Problem: at which pressure does the volume per atom of SrTiO3 (cubic perovskite) reach 11.6 Å³, to within 0.1 Å³? This is answered by calculations with rev-vdW-DF2 in CP2K. We may carry out runs at 0, 5, 10 and 20 GPa and at no intermediate or additional settings.

Starting at 20 GPa, the calculation gives 11.0 Å³. So far the result is too low, and pressure lowers the volume per atom. This points to 5 GPa, where we obtain 11.8 Å³.

A straight line through the last two runs reaches the target at about 8.8 GPa. The nearest available setting is 10 GPa, which gives 11.5 Å³. This falls within the tolerance, which ends the search.